The task is to set the biaxial strain in the (100) plane so that the density of Al2NiCu (P4/mmm) is 5.738 g/cm³, give or take 0.004 g/cm³. We use PBE calculations in VASP 6.6.1. The runs are limited to -1, -0.5, 0, +0.5 and +1 %.

We start at -1 %. The result is 5.793 g/cm³.
It is known that stretching a crystal usually lowers its density. The current value is too high, so the next setting was -0.5 %. This run gave 5.786 g/cm³.
The last step helped, but it was too small. The next run is at 0 %, further on. It gives 5.767 g/cm³.
The last change was in the right direction. It was not enough, so we go on to +0.5 %. This gives 5.740 g/cm³.
This is within the tolerance of the target, so the search ends.